### Finding the pressure that gives WSi2 (I4/mmm) a target basal-plane product of resistivity and mean free path

We look for the pressure at which WSi2 (I4/mmm) has a basal-plane product of resistivity and mean free path of 53.903 ×10⁻¹⁶ Ω m², within 0.200 ×10⁻¹⁶ Ω m², using PBE calculations in VASP. Calculations are available only at the following settings: 0, 2, 4, 6 and 8 GPa.

The search begins at 0 GPa, with a result of 54.385 ×10⁻¹⁶ Ω m². Starting at an extreme setting gave a value above the target. The remaining candidates therefore all lie on one side, and 4 GPa is tried next. The result is 52.751 ×10⁻¹⁶ Ω m². From the last two runs, a linear estimate gives about 1.2 GPa. The closest available setting, 2 GPa, yields 53.264 ×10⁻¹⁶ Ω m². The search ends without a match. Settings 0 GPa and 2 GPa are neighbours, and their results enclose the target of 53.903 ×10⁻¹⁶ Ω m², yet both miss the tolerance. Closest is 0 GPa at 54.385 ×10⁻¹⁶ Ω m². Linear interpolation places the target near 0.9 GPa.